**Searching lead-doped crystals for a given substitution energy**

Which of 15 lead-doped crystals has a substitution energy of 2.731 eV, within 0.300 eV? To answer this, the candidates are calculated one at a time with r2SCAN in VASP.

The table below lists the change in volume per atom of each candidate. These values come from earlier calculations.

```json
[
  {"candidate": "Al5As3P2", "crystal structure": "R3m", "defect": "Pb-doped, cell of 30 atoms", "change in volume (%)": 2.69},
  {"candidate": "ZrTiN2", "crystal structure": "R-3m", "defect": "Pb-doped, cell of 28 atoms", "change in volume (%)": 5.16},
  {"candidate": "Hf2Ta2NbC5", "crystal structure": "R3m", "defect": "Pb-doped, cell of 30 atoms", "change in volume (%)": 2.79},
  {"candidate": "Ga3AlN4", "crystal structure": "P-43m", "defect": "Pb-doped, cell of 32 atoms", "change in volume (%)": 4.22},
  {"candidate": "Al4GaSb2As3", "crystal structure": "Imm2", "defect": "Pb-doped, cell of 30 atoms", "change in volume (%)": 2.69},
  {"candidate": "InAlN2", "crystal structure": "P3m1", "defect": "Pb-doped, cell of 36 atoms", "change in volume (%)": 1.27},
  {"candidate": "Al2In3P5", "crystal structure": "R3m", "defect": "Pb-doped, cell of 30 atoms", "change in volume (%)": 2.56},
  {"candidate": "Ge3Sn3TeSe5", "crystal structure": "P3m1", "defect": "Pb-doped, cell of 36 atoms", "change in volume (%)": 0.52},
  {"candidate": "Ba2TaBiO6", "crystal structure": "R-3", "defect": "Pb-doped, cell of 40 atoms", "change in volume (%)": -0.27},
  {"candidate": "Al2Ga3InN6", "crystal structure": "Pm", "defect": "Pb-doped, cell of 24 atoms", "change in volume (%)": 5.68},
  {"candidate": "NbN", "crystal structure": "NiAs type", "defect": "Pb-doped, cell of 36 atoms", "change in volume (%)": 2.55},
  {"candidate": "AlGa2InO6", "crystal structure": "R3", "defect": "Pb-doped, cell of 40 atoms", "change in volume (%)": 3.72},
  {"candidate": "AlGa2As3", "crystal structure": "P3m1", "defect": "Pb-doped, cell of 24 atoms", "change in volume (%)": 4.01},
  {"candidate": "ZrGaCo2", "crystal structure": "Heusler", "defect": "Pb-doped, cell of 32 atoms", "change in volume (%)": 2.24},
  {"candidate": "AgSbTe2", "crystal structure": "R-3m", "defect": "Pb-doped, cell of 28 atoms", "change in volume (%)": 2.44}
]
```

Earlier results for lead-doped crystals show that those with a larger change in volume per atom mostly have a higher substitution energy. This guides the choice.

Pb-doped ZrGaCo2 is the first candidate. Its substitution energy is 1.459 eV. The result is too low. The next candidate is Pb-doped Hf2Ta2NbC5, with a larger change in volume per atom of 2.79 %. It gives 7.733 eV. A linear estimate from the last two results places the target near a change in volume per atom of 2.35 %. The closest remaining candidate is Pb-doped AgSbTe2 (2.44 %). It gives -0.202 eV. The value is too low. So the search moves to a larger change in volume per atom. The next candidate is Pb-doped Al5As3P2 (2.69 %), which gives 2.525 eV. That matches the target. No further crystal needs to be checked.